Among 11 crystals that contain tin, one with a shear modulus of 62 GPa within 3 GPa is sought. The calculations use SevenNet-l3i5 in SevenNet 0.13.0, one candidate at a time. Earlier calculations already provide mean nearest-neighbour distance for all candidates, summarised in this table.

```
candidate   structure  mean nearest-neighbour distance (Å)
GeSnPbC          P3m1                                 2.40
Sc2Sn2O7        Fd-3m                                 2.10
CuAgAu2Sn4       P2/m                                 2.79
Ni2CuAgSn4       P2/m                                 2.60
Hf3Mo3Sn2         R32                                 2.74
SiGeSn2O8        Cmm2                                 1.89
Mg2SnPF3       P4/mmm                                 2.42
HfSnO4        P-42_1m                                 2.09
ZrHfSn2O8         P-1                                 2.09
Au3Pd3Sn2        Pmm2                                 2.83
GeSn5N8            Pm                                 2.00
```

For crystals that contain tin, earlier results indicate that shear modulus mostly falls where mean nearest-neighbour distance is larger. The search uses this to pick candidates.

Starting with HfSnO4, the calculation gives 87 GPa. Since the result is above the target, GeSnPbC is chosen next for its larger mean nearest-neighbour distance of 2.40 Å. Its result is 14 GPa. From the last two results, a straight line points to a mean nearest-neighbour distance of about 2.20 Å. Closest to that is Sc2Sn2O7, with 2.10 Å, which gives 81 GPa. With three runs completed, the search comes to an end without finding the wanted crystal. Both the results and the rule behind the search point to a mean nearest-neighbour distance between 2.10 Å and 2.40 Å. Among the candidates not yet computed, none has a value in that interval. The best result remains Sc2Sn2O7's, with 81 GPa.